**Selecting among crystals of four elements a crystal with a prescribed volume per atom**

Using PET-OMAD-S in UPET 0.3.1, the volume per atom is calculated for one candidate after another, in order to find which of 14 crystals of four elements reaches 10.326 Å³ within 0.900 Å³.

Already known for all candidates is the mean atomic mass, listed in the table below.

```
candidate           mean atomic mass (u)
Y2Sc4AlN7 (Imm2)                      34
BaSrCuP2 (Cmc2_1)                     70
Sr3HfTiO7 (I4mm)                      50
In4B2Sb3P3 (P3m1)                     78
KNaGeAs2 (C2)                         57
Li2TaVO6 (R3)                         34
Li2CdSiO4 (C2/m)                      27
La2ScInO6 (P2_1/c)                    53
TaWSi2C4 (P3m1)                       59
HgSnTeS (R3m)                        120
AlInB4Sb6 (Cm)                        76
AlGa2In2P5 (R3m)                      55
TiNbSi2C4 (P3m1)                      31
Cd2PbTe2Se (Imm2)                    128
```

Among crystals of four elements, a higher mean atomic mass has in earlier results mostly gone with a larger volume per atom, and the search is guided accordingly. The first candidate is Cd2PbTe2Se, whose volume per atom comes out as 35.650 Å³. As the value exceeds the target, the next candidate should have a lower mean atomic mass. This is Y2Sc4AlN7, at 34 u, which gives 11.753 Å³. The last two results, joined by a straight line, point to a mean atomic mass of about 28 u. The nearest candidate left is Li2CdSiO4 (27 u), which gives 9.623 Å³. The result matches the target of 10.326 Å³ within the tolerance, so this crystal is the one looked for, found after three runs.